A search over the pressure for a target lattice parameter b in W4Te3S5 (Pm)

Here I looked for the pressure that gives W4Te3S5 (Pm) a lattice parameter b of 3.2525 Å, allowing a deviation of 0.0020 Å. All runs used PBE+D3(BJ) in VASP 6.6.1. One thing to be aware of is that the setting cannot be varied freely. Runs are possible at 0, 1, 2, 3 and 4 GPa and at no other values.

Starting at 0 GPa, the value is 3.2739 Å. The current result is too high, and pressure usually shortens the lattice parameters. Putting those two together, the next setting to try was 2 GPa. It gave 3.2532 Å. This is close enough to the target of 3.2525 Å, and the search ends after two runs.